A screen of crystals that contain indium for a chosen minimum direct gap

We have 10 crystals that contain indium. We want one whose minimum direct gap is 1.04 eV, give or take 0.09 eV. The minimum direct gap comes from r2SCAN calculations in GPAW, one crystal after another.

From earlier calculations, the formation energy of each candidate is known:

| candidate | structure | formation energy (eV/atom) |
|---|---|---|
| CaInBr3 | Pnma | -1.81 |
| In2CdF4 | I4/mmm | -1.97 |
| ScInCd2O5 | P6_3/mmc | -2.00 |
| ZnIn2S4 | I-4 | -0.84 |
| GaInS3 | C2/m | -0.79 |
| In2B3P2N3 | Cm | -0.13 |
| In2AsP | Cm | -0.39 |
| ScIn2N3 | P3m1 | -0.69 |
| Ga5InAs3P3 | P3m1 | -0.45 |
| InCd2AgSe4 | I-42m | -0.64 |

Earlier results for crystals that contain indium give a useful rule. A higher formation energy mostly comes with a smaller minimum direct gap. So the formation energy guides the choice.

1. The first candidate is InCd2AgSe4. Its minimum direct gap comes out at 0.65 eV.
2. Below the target. Next candidate: ZnIn2S4, with a lower formation energy of -0.84 eV/atom. Result: 2.07 eV.
3. From a straight line through the two most recent points, a formation energy of about -0.69 eV/atom is expected to meet the target. Among those left, ScIn2N3 (-0.69 eV/atom) is nearest, and its result is 0.99 eV.

This crystal meets the target of 1.04 eV. The search ends after three runs.